Setting the mean nearest-neighbour distance of MoAs (Pnma) by adjusting the biaxial strain in the (001) plane

The mean nearest-neighbour distance of MoAs (Pnma) depends on the biaxial strain in the (001) plane, and the task is to find the setting at which it equals 2.5459 Å within 0.0007 Å. All calculations use CHGNet 0.3.0 in the chgnet package. The calculations are possible at the settings -2, -1, 0, +1 and +2 % and at no others.

The search begins at 0 %, where the result is 2.5535 Å. So far the value is too high. Since stretching a crystal usually moves its atoms apart, the next setting should lie on the side that corrects this, and −1 % was chosen. It gave 2.5459 Å. The result of 2.5459 Å at −1 % is within the tolerance, and −1 % is taken as the answer. In all, two runs were needed.